Calculations with PBEsol in VASP 6.6.1 seek the biaxial strain in the (001) plane at which the strain normal to the plane of GdRu2Ge2 (I4/mmm) equals −0.5 %, within 0.1 %. Calculations are available only at -1, -0.5, +0.5 and +1 %.

The first run, at −1 %, gives 1.1 %. The last result was too high. In general, a crystal that is stretched in a plane usually gets thinner across it. This led to −0.5 % as the next setting, with a result of 0.5 %. By a linear estimate, the target lies at about +0.33 %. The run is made at +0.5 %, the nearest possible setting. It yields −0.5 %. This is close enough to the target. The search took three runs in all.